Which of 12 crystals of space group I-4 has a band gap of 3.1 eV, within 0.1 eV? The band gap is calculated for one candidate at a time with r2SCAN in VASP 6.6.1.

From earlier calculations, the candidates have the following volumes per atom.

<table>
<tr><th>candidate</th><th>volume per atom (Å³)</th></tr>
<tr><td>Ga2CuAuSe4</td><td>23.153</td></tr>
<tr><td>CuAgHgSiSe4</td><td>24.107</td></tr>
<tr><td>ScPS4</td><td>24.250</td></tr>
<tr><td>CsLiTeO4</td><td>20.450</td></tr>
<tr><td>HfSn5N8</td><td>15.135</td></tr>
<tr><td>BaSrZrSnO6</td><td>14.093</td></tr>
<tr><td>Cd2SiGeP4</td><td>21.843</td></tr>
<tr><td>BaCaWPbO6</td><td>14.544</td></tr>
<tr><td>CuAuRe2O8</td><td>13.086</td></tr>
<tr><td>InTlCu2Se4</td><td>25.154</td></tr>
<tr><td>Si2Ge4SnPb</td><td>25.185</td></tr>
<tr><td>Si9C</td><td>17.647</td></tr>
</table>

The choice is guided by earlier results for crystals of space group I-4, in which the band gap is mostly smaller where the volume per atom is larger.

HfSn5N8 is taken first and gives 0.8 eV.

To raise the result, BaSrZrSnO6, with a smaller volume per atom of 14.093 Å³, is calculated next: 4.8 eV.

From the last two results, a linear estimate gives a volume per atom of about 14.536 Å³. The closest candidate left is BaCaWPbO6 (14.544 Å³), which gives 3.1 eV.

It is thus the crystal sought, found after three runs.